### Screening films that contain zinc for a target ionisation energy

Using PBEsol in VASP 6.6.1, candidates from 11 films that contain zinc are calculated in turn to find an ionisation energy of 6.07 eV, within 0.04 eV. Earlier calculations give the band gap of every candidate:

```
candidate          crystal structure                     film  band gap (eV)
Zn4CdSe5(11-20)                  R3m                    6.1 Å           1.80
ZnGeAsP(11-20)                   R3m                    3.9 Å           1.11
ZnCd4Te4Se(11-20)                R3m                    8.9 Å           1.40
LiZnPS4(100)                     I-4                   11.4 Å           2.57
ZnGeP2(110)                    I-42d                    3.8 Å           1.27
Zn3TeS2(10-10)                     –  10 Å, Te at the surface           0.84
ZnSe(10-10)                 wurtzite                    3.4 Å           2.28
Mg2Zn3S5(11-20)                  R3m                    7.7 Å           2.80
MgZn2CdS4(11-20)                P3m1                    7.8 Å           2.44
ZnS(110)                 zinc blende                    7.6 Å           2.48
ZnTe(10-10)                 wurtzite                    7.4 Å           1.76
```

In films that contain zinc, band gap is a useful guide, since earlier results mostly pair a larger band gap with a higher ionisation energy. A first calculation for ZnTe(10-10) gives 5.21 eV. Since the value is too low, Mg2Zn3S5(11-20) is tried next for its larger band gap of 2.80 eV. It gives 6.18 eV. The last two results give a linear estimate of about 2.68 eV for the band gap. Among the remaining crystals LiZnPS4(100) is closest, at 2.57 eV. It gives 6.26 eV. The result for LiZnPS4(100) moved away from the target, against the rule of thumb, so the band gap is not all that counts. The search goes on. Since the value is too high, ZnSe(10-10) is tried next for its smaller band gap of 2.28 eV. It gives 5.72 eV. A linear estimate from the last two results points to a band gap near 2.47 eV. The closest remaining candidate is ZnS(110), at 2.48 eV, which gives 6.05 eV. The search ends here, with this crystal as the answer.